**Finding the right biaxial strain in the (001) plane for a chosen minimum direct gap in SiGeO4 (Cmmm)**

At which biaxial strain in the (001) plane does the minimum direct gap of SiGeO4 (Cmmm) reach 2.918 eV, give or take 0.030 eV? Calculations with PBE in FLEUR can answer that. These calculations start from structures that had already been relaxed with another method, PBEsol. Only -1.5, 0, +1.5 and +3 % are available as settings for the runs.

The first run, at 0 %, gives 3.099 eV.

That lies above the target. To see which way to go, a second run is made at +3 %, and it gives 2.767 eV.

The last two runs, joined by a straight line, reach the target at roughly +1.6 %. So the next run is at +1.5 %, the nearest setting available, giving 2.914 eV.

With this result inside the tolerance, the search is complete after three runs.